This memo sets out a search among 13 crystals of space group P3m1 for a Fermi velocity of 2.1 ×10⁵ m/s within 0.3 ×10⁵ m/s, calculating one candidate at a time with PBEsol in VASP.

Each candidate's mean atomic mass is known in advance, as shown here.

| candidate | mean atomic mass (u) |
|---|---|
| TiVC | 36.9 |
| TaSn2B | 107.3 |
| InAgSe2 | 95.2 |
| AlCoRh | 62.9 |
| AlBBiAs | 80.4 |
| NiCu | 61.1 |
| Fe2CuPd | 70.4 |
| GaAuPdSn | 123.0 |
| TaWN | 126.3 |
| TiNbSi | 56.3 |
| TiMoSi | 57.3 |
| BaSiSb2 | 102.2 |
| Cu2AgRu | 84.0 |

Past results for crystals of space group P3m1 suggest that a higher mean atomic mass mostly means a higher Fermi velocity, and this is used to guide the search.

1. We began with NiCu, which gives 2.5 ×10⁵ m/s.
2. Being too high, this points towards a lower mean atomic mass. The candidate TiNbSi, with a mean atomic mass of 56.3 u, gives 3.8 ×10⁵ m/s.
3. Contrary to the rule of thumb, TiNbSi took the value further from the target, which shows that more than the mean atomic mass is involved. Since the value is too high, the search moves to a lower mean atomic mass and takes TiVC (36.9 u), which yields 2.2 ×10⁵ m/s.

This is the crystal sought, and the search ends after three runs.